Calculations with PBE+D3(BJ) in GPAW determine at which biaxial strain in the (0001) plane the density of NbWS4 (P-6m2) comes to 6.07 g/cm³ within 0.01 g/cm³. The available settings are limited to 0, +0.5, +1 and +1.5 %.

A first run at +0.5 % gives a value of 6.18 g/cm³. So far the result is too high. From physics, stretching a crystal usually lowers its density. This points to +1 %, and the run gives 6.12 g/cm³.

A straight line through the last two runs reaches the target at about +1.42 %. The nearest available setting is +1.5 %, which gives 6.07 g/cm³. The result meets the target of 6.07 g/cm³ within the tolerance, so the search stops after three runs.